Tuning the surface energy of TaWN2 (P-6m2) by thickness of a film with (11-20) faces

At which thickness of a film with (11-20) faces does the surface energy of TaWN2 (P-6m2) come to 2.06 J/m², within 0.02 J/m²? We answer this with PBE calculations in GPAW. Runs are available at 4.4, 5.8, 7.3 and 8.7 Å and at no other setting.

The first run, at 7.3 Å, gives 2.13 J/m². The result is too high. One point does not fix the direction, so we test 5.8 Å, which yields 2.19 J/m². The last step goes the wrong way, so we try 8.7 Å, on the other side. It gives 2.06 J/m². This falls inside the tolerance, and no further run is needed.

We collect all runs in the following table, in the order in which they are made.

```
thickness (Å),surface energy (J/m²)
7.3,2.13
5.8,2.19
8.7,2.06
```